ZrHf2NbN4 (P2/m): reaching a target strain normal to the plane by varying the biaxial strain in the (001) plane

This search concerns ZrHf2NbN4 (P2/m). We want its strain normal to the plane to come to 2.12 %, within 0.20 %, by choosing the biaxial strain in the (001) plane. Each setting is calculated with PBE in CP2K 2026.2. Only a fixed set of settings is available. These are -2.4, -1.2, +1.2 and +2.4 %.

We start at +2.4 %. The result is −2.09 %. The last result was too low. The next step follows from the fact that a crystal that is stretched in a plane usually gets thinner across it. We therefore try −1.2 %. The run gives 1.03 %.

The last two runs give a linear estimate of about −2.5 %. The nearest available setting is −2.4 %. There we get 2.06 %. The result agrees with 2.12 % within the tolerance. The search ends after three runs.